### Biaxial strain in the (100) plane as a means to set the density of BaCaZrHfO6 (I-4)

The question is at which biaxial strain in the (100) plane the density of BaCaZrHfO6 (I-4) reaches 6.294 g/cm³, within 0.008 g/cm³. Calculations with MACE-MPA-0 in MACE 0.3.16 answer it. The available runs are limited to -1, -0.5, 0, +0.5 and +1 %.

At 0 %, the first run gives 6.338 g/cm³.
The next run uses +0.5 % and gives 6.299 g/cm³. This choice follows from the last result, which was too high, and from the fact that stretching a crystal usually lowers its density.
With this, the target is reached. Two runs were needed in total.